Among 13 crystals of space group Pm, a crystal with a longitudinal speed of sound of 4.672 km/s, within 0.100 km/s, is sought. Calculations with PET-MAD-S 1.6 in UPET are carried out for one candidate after another. Values of the volume per atom from earlier calculations are given below for all candidates.

```
candidate       volume per atom (Å³)
Ga4SbAs2P                      23.53
AlGa5As3P2N                    19.82
Si5Sn7                         28.16
In3B5As8                       19.73
Zr2HfTiSi4                     16.82
In4SbAs2P                      29.19
CdSn2Pb3S6                     25.16
Ge2SnN4                        13.66
Al4SbAs2P                      23.81
Al3GaSb3As                     27.66
Al2GaIn2Sb3As2                 28.74
Hg6TeSe3S2                     29.41
Hf2V2Si3Ge                     15.31
```

For crystals of space group Pm, earlier results indicate that the longitudinal speed of sound mostly falls as the volume per atom rises. Candidates were therefore chosen on this basis.

1. For the first candidate, AlGa5As3P2N, a value of 5.448 km/s is found.
2. With the result too high, Al4SbAs2P is taken next, as its volume per atom of 23.81 Å³ is larger. It gives 5.673 km/s.
3. For Al4SbAs2P, the value moves away from the target, which shows that the volume per atom is not the only factor. The search is continued nonetheless. A crystal with a larger volume per atom is required, as the last value is too high. Al2GaIn2Sb3As2, whose volume per atom is 28.74 Å³, yields 4.207 km/s.
4. The straight line through the two latest results indicates a volume per atom of about 27.18 Å³. Among those left, Al3GaSb3As, at 27.66 Å³, is nearest. It yields 4.644 km/s.

The target 4.672 km/s is thereby met, so this crystal was taken as the one looked for.